### Finding the biaxial strain in the (001) plane that gives ScAs (rock salt) a set basal-plane product of resistivity and mean free path

The question is which biaxial strain in the (001) plane brings the basal-plane product of resistivity and mean free path of ScAs (rock salt) to 42.01 ×10⁻¹⁶ Ω m², within 0.50 ×10⁻¹⁶ Ω m². Each run uses PBE in VASP. All crystal structures had first been relaxed with PBEsol. Runs can be made at -2.4, -1.2, +1.2 and +2.4 % and at no other settings.

The first run, at +1.2 %, gives 40.78 ×10⁻¹⁶ Ω m². One run cannot tell which way raises the value. A run at −1.2 % gives 35.60 ×10⁻¹⁶ Ω m². The last step went the wrong way, so +2.4 %, on the other side, is next. It gives 43.21 ×10⁻¹⁶ Ω m². Neither +1.2 % nor +2.4 % gives a result within tolerance of the target, 42.01 ×10⁻¹⁶ Ω m², although the target lies between their results. The nearer one is +2.4 % (43.21 ×10⁻¹⁶ Ω m²). By a straight line between the two, the target would be reached at about +1.8 %.